The target was a band gap of 8.31 eV for KCl (rock salt), with a tolerance of 0.04 eV, and the setting to find was the pressure. All runs used G0W0@PBE in VASP. Before these runs, the structures had already been relaxed with PBEsol. The set of settings open to calculation was 0, 2, 4 and 8 GPa, and nothing else.

The first run, at 8 GPa, gave 8.87 eV. The result from the first run, made at an end setting, was too high. Because no setting existed past that end, the search could only continue in one direction, and 4 GPa gave 8.54 eV. A straight line through the last two runs reached the target at about 1.2 GPa. The nearest available setting was 2 GPa, which gave 8.33 eV. Since that was close enough to 8.31 eV, no further runs were needed.